The aim is to find the pressure at which the change in volume per atom of Co (hcp) reaches -3.628 %, within 0.200 %. Calculations with PBEsol in VASP are used. Results can be obtained for 5, 10, 15 and 20 GPa, but not for intermediate or other settings.

At 5 GPa, the first run yields -1.961 %. With the value of the first run too high at the extreme setting, the search can proceed in one direction only. It continues with 15 GPa, giving -5.335 %. Fitting a straight line to the last two runs puts the target near 9.9 GPa. At 10 GPa, the nearest available setting, the result is -3.728 %. This is within tolerance of the target, -3.628 %, and the search ends after three runs.

Summary of all runs in order of execution:

| pressure (GPa) | change in volume (%) |
|---|---|
| 5 | -1.961 |
| 15 | -5.335 |
| 10 | -3.728 |